A search among crystals of space group P3m1 for a wanted value of mean nearest-neighbour distance

To find a mean nearest-neighbour distance of 1.965 Å, within 0.040 Å, among 11 crystals of space group P3m1, I ran rSCAN calculations in GPAW for one candidate after another. Each candidate's mean atomic mass, which was available beforehand, is given below.

| candidate | mean atomic mass (u) |
|---|---|
| AlSn | 72.85 |
| AgSn | 113.29 |
| CdPbSe2 | 119.39 |
| CdPbTe2 | 143.70 |
| SiGe3 | 61.49 |
| ScAlN2 | 24.99 |
| CdPbS2 | 95.93 |
| Al2GaInN4 | 36.82 |
| Ni2PdPtSi2 | 79.18 |
| ScAl2GaN4 | 28.08 |
| Zn3TeSeS | 72.46 |

The choice of the next candidate is guided by earlier results for crystals of space group P3m1, in which a higher mean atomic mass mostly coincided with a larger mean nearest-neighbour distance.

Starting with AlSn, the result is 2.903 Å. Since the result is above the target, I chose a crystal with a lower mean atomic mass, namely ScAlN2 (24.99 u), which gave 1.937 Å. This crystal is accordingly the one that was being looked for, and no further candidates need to be examined.